At which share of Bi replaced by Sb does the lattice parameter c of AlWBi (I4mm) reach 8.63 Å, within 0.03 Å? Calculations with PET-OMat-S in UPET answer this. Runs are possible only at 0, 25, 50, 75 and 100 %.

First run: 50 %. Result: 8.83 Å. This is above the target. With only one run, the direction is unclear. So we also run at 75 %. The result is 8.72 Å. Draw a straight line through the last two results. It meets the target near 95 %. So the next run is at 100 %, which gives 8.62 Å. This is within the tolerance. The search ends.